**Reaching a chosen mean nearest-neighbour distance in Cu6Pt (R-3m) by adjusting pressure**

At which pressure does the mean nearest-neighbour distance of Cu6Pt (R-3m) reach 2.504 Å, within 0.002 Å? To answer this, calculations with PET-OMAD-S in UPET are run at several settings. For this question we are restricted to runs at 0, 2.5, 5 and 10 GPa.

The first run, at 0 GPa, gives 2.517 Å. The result up to this point is too high. It is known that pressure usually brings the atoms closer together, so the setting has to be shifted accordingly, and with 2.5 GPa the calculation gives 2.503 Å. This meets the target of 2.504 Å within the tolerance, and so the search is finished.